## Share of Si replaced by Ge required for a target density in SiO2 (P6_3/mmc)

At which share of Si replaced by Ge does the density of SiO2 (P6_3/mmc) come to 2.014 g/cm³, within 0.040 g/cm³? Calculations with LDA in the unnamed plane-wave code answer this. Only the settings 0, 25, 50, 75 and 100 % can be used for the calculations.

Starting at 50 %, the calculation gives 2.467 g/cm³. Since the result is too high and the direction is not known from a single run, we try 75 %. This gives 2.665 g/cm³. Since the last step made things worse, the next run is at 0 %, on the opposite side. The result is 1.988 g/cm³. This is within the tolerance, so the search ends here after three runs.